Setting the band gap of CdCu2SiSe2S2 (Fmm2) by adjusting the pressure

At which pressure does CdCu2SiSe2S2 (Fmm2) attain a band gap of 1.54 eV within 0.01 eV? I address this question with evGW0@r2SCAN in VASP 6.6.1. The geometries come from an earlier relaxation with HSE06, not from the method used for the properties. For this question I was limited to 0, 0.5, 1 and 2 GPa.

At 0 GPa, the first calculation yields 1.40 eV. I began at an extreme of the setting range and obtained a value below the target. That left settings on one side only, and I continued with 1 GPa, which yielded 1.48 eV. Following a straight line through the last two runs, the target should lie near 1.75 GPa. The nearest available setting, 2 GPa, gives 1.54 eV. The run at 2 GPa gives 1.54 eV and thus meets the target. In total, I needed three runs.

The following table collects these runs in the order I made them.

```json
[
  {"pressure (GPa)": 0, "band gap (eV)": 1.40},
  {"pressure (GPa)": 1, "band gap (eV)": 1.48},
  {"pressure (GPa)": 2, "band gap (eV)": 1.54}
]
```